### Locating a chosen bulk modulus among crystals of space group F-43m that contain selenium

Which of 13 crystals of space group F-43m that contain selenium reaches a bulk modulus of 74.52 GPa, within 1.00 GPa? We answer by computing candidates in turn with MACE-MPA-0 in MACE 0.3.16.

Previous calculations provide the mean nearest-neighbour distance for all candidates. The table below collects them.

| candidate | mean nearest-neighbour distance (Å) |
|---|---|
| AlMo4Se8 | 2.4605 |
| InMo4Se8 | 2.5175 |
| FeMo4Se8 | 2.4492 |
| V4InAuSe8 | 2.5504 |
| Zn8SeS6O | 2.2532 |
| Ta4InTe4Se4 | 2.6263 |
| Cr4InAuSe8 | 2.5570 |
| CaMn4ZnSe8 | 2.5747 |
| InCo4AuSe8 | 2.4369 |
| Ta4AlTe4Se4 | 2.5783 |
| GaNi4CuSe8 | 2.4320 |
| Ta4FeTe4Se4 | 2.5662 |
| Zr4CuAuSe8 | 2.5527 |

In earlier results for crystals of space group F-43m that contain selenium, a larger mean nearest-neighbour distance usually accompanies a lower bulk modulus. Candidates are chosen with this in mind. The search begins with Ta4FeTe4Se4. Its bulk modulus is 69.18 GPa. The result undershoots. A smaller mean nearest-neighbour distance should help, so we take InMo4Se8 (2.5175 Å). It returns 74.60 GPa. The search is complete after two runs, as this crystal meets the target within the tolerance.